# Finding a wanted minimum direct gap among crystals of space group C2/m that contain nitrogen

The task is to find, among 9 crystals of space group C2/m that contain nitrogen, one with a minimum direct gap of 3.53 eV, to within 0.10 eV. Each candidate needs its own GLLB-SC calculation in GPAW 26.7.0. A separate PBEsol relaxation fixed the crystal structures before this step.

Here is the known mean atomic mass of each candidate.

| candidate | mean atomic mass (u) |
|---|---|
| NaN3 | 16.3 |
| GaIn3N4 | 58.8 |
| Sc3InN4 | 38.2 |
| TiMoN2O2 | 34.0 |
| ScAl3N4 | 22.7 |
| GaInN2 | 53.1 |
| Sc2AlN3 | 26.5 |
| HfSiGe4N8 | 43.5 |
| Al3InN4 | 31.5 |

Earlier results for crystals of space group C2/m that contain nitrogen show that a higher mean atomic mass mostly goes with a smaller minimum direct gap. We use this to choose the next candidate.

1. First you compute Sc2AlN3 and get 2.26 eV.
2. That is too low, so the next candidate has a lower mean atomic mass: NaN3, with 16.3 u. It gives 6.74 eV.
3. A straight line through the two latest results reaches the target at a mean atomic mass of about 23.6 u. The best match left is ScAl3N4 (22.7 u), and it yields 4.45 eV.

The search ends here without a match. The results so far and the rule that guides the search place the mean atomic mass of the wanted crystal between 22.7 u and 26.5 u, but none of the untried candidates lies in that range. The closest result is that of ScAl3N4, at 4.45 eV.